A density target and a screen of crystals of space group I4/mmm

Here the task is to pick, out of 14 crystals of space group I4/mmm, one whose density is 7.24 g/cm³, within 0.20 g/cm³. Each candidate is run separately with PBEsol in Quantum ESPRESSO 7.5.

For all candidates, the mean atomic mass is known beforehand:

| candidate | mean atomic mass (u) |
|---|---|
| ScCu2Si2 | 45.64 |
| Sc2GaInN4 | 41.31 |
| Cu4Ag3 | 82.54 |
| AlIn4N5 | 55.63 |
| FeN | 34.93 |
| BaAl4 | 49.05 |
| Zr2NbO6 | 41.26 |
| TiGa3 | 64.26 |
| TiTa2Mo2C5 | 66.17 |
| Ta3NbC4 | 85.47 |
| Ba3Sc2O5F2 | 51.66 |
| Ba2Ti2Fe2As4O | 72.52 |
| Nb2Mo | 93.92 |
| Zr3CN2 | 52.28 |

For crystals of space group I4/mmm, earlier results suggest that a higher mean atomic mass usually comes with a higher density, so the choice follows that trend. I began with ScCu2Si2 and got a density of 5.34 g/cm³. Too low. Moving to a higher mean atomic mass, the next candidate is AlIn4N5 at 55.63 u, giving 7.84 g/cm³. Based on a straight line through the previous two results, a mean atomic mass of about 53.23 u should do it. That makes Zr3CN2 (52.28 u) the best choice left, and it gives 7.17 g/cm³. With that, the search is over, since this crystal meets the target within tolerance.